**Finding the biaxial strain in the (100) plane that gives SiGe3 (P-4m2) the wanted maximum zone-centre phonon frequency without LO shift**

The aim here is to find the biaxial strain in the (100) plane at which SiGe3 (P-4m2) has a maximum zone-centre phonon frequency without LO shift of 409 cm⁻¹, to within 1 cm⁻¹, using PBEsol in GPAW. Runs can be carried out at -3, -2, -1 and 0 % but not in between or beyond these settings.

A first calculation at 0 % yields 395 cm⁻¹. Next came -1 %, which gave 402 cm⁻¹. It was chosen because the first run, made at the outermost setting, had produced a value that was too low, leaving only the settings on one side. A straight line through the last two runs reaches the target at about -2.0 %. The nearest available setting is -2 %, which gives 410 cm⁻¹. This meets the tolerance, and the search ends here, having taken three runs in total.